Target for BaTi2PbO6 (Pm): effective electron mass of 0.74 mₑ, tolerance 0.01 mₑ. The setting varied is biaxial strain in the (001) plane. Calculations use PBEsol in VASP. The available settings are -1.5, -1, -0.5 and 0 %, and no others can be run.

The starting run, at 0 %, yields 0.81 mₑ. Too high on the first run, which already used an extreme setting. The search can only continue on the opposite side. −1 % gives 0.72 mₑ.

The target lies between the results at −1 % and 0 %. Next run at −0.5 %: 0.74 mₑ. This is within tolerance of the target, so the search ends.